At which biaxial strain in the (001) plane does the strain normal to the plane of Mn2Ir2SiSn (Pmn2_1) come to −2.14 %, within a tolerance of 0.20 %? This is established through calculations with PET-OMat-S using UPET 0.3.1. The set of permitted settings comprises -2, -1, +1 and +2 % and nothing beyond these.

An initial calculation at −2 % yields 2.21 %. It is known that a crystal that is stretched in a plane usually gets thinner across it. As the value at this stage is too high, the search proceeds to +1 %, which gives −1.04 %. According to a linear estimate from the last two runs, the target lies at about +2.0 %. The calculation is carried out at +2 %, the nearest available setting, and produces −2.03 %. The value falls within the accepted tolerance, which brings the search to an end after three runs.